# Picking a crystal with a set minimum direct gap from crystals that contain oxygen

The question is which of 11 crystals that contain oxygen has a minimum direct gap of 0.691 eV, within 0.080 eV. The minimum direct gap is calculated with PBE in SIESTA, one candidate at a time. The table below lists the formation energy of each candidate, as known from earlier calculations.

```
candidate	structure	formation energy (eV/atom)
Ca8ZnCdO10	R-3m	-2.7967
Ta2CuAgO6	R32	-2.0180
ScAlO3	R32	-3.3227
SrCaTiO4	I4mm	-3.1926
AlCuC2O6	R-3	-1.5444
GaCuC2O6	R-3	-1.2355
CaZrAl2O6	I-42m	-3.0985
ZrTiO4	P2/c	-3.2778
SnSiO4	P2_1/c	-1.8980
BaSrHfTiO6	F-43m	-3.3291
ScAlIn2O6	R3	-2.3892
```

To pick the next candidate, it helps that earlier results for crystals that contain oxygen show the minimum direct gap mostly falling as the formation energy rises: a higher formation energy tends to mean a smaller minimum direct gap. First up is ZrTiO4, which gives 2.760 eV. That is too high, so a crystal with a higher formation energy comes next: AlCuC2O6, whose formation energy is −1.5444 eV/atom. It gives 1.535 eV. Too high. Moving to a higher formation energy, the next candidate is GaCuC2O6 at −1.2355 eV/atom, giving 0.729 eV. This crystal matches 0.691 eV within tolerance, which ends the search.